The question is which pressure brings the minimum direct gap of SiH9C3Cl (P2_1/m) to 7.24 eV, within 0.02 eV. Calculations with HSE06+D3 in VASP 6.6.1 answer it. Runs are possible only at 0, 0.5, 1 and 1.5 GPa.

Run one is at 1.5 GPa. It gives 7.59 eV.
The first setting lay at the edge of the range. The resulting value was too high. The search could only continue in one direction. It continued with 0.5 GPa. The value there is 7.38 eV.
The linear estimate from the last two runs is about -0.17 GPa. The closest setting on offer is 0 GPa. The result is 7.24 eV.
The result lies within the tolerance. No further runs are needed.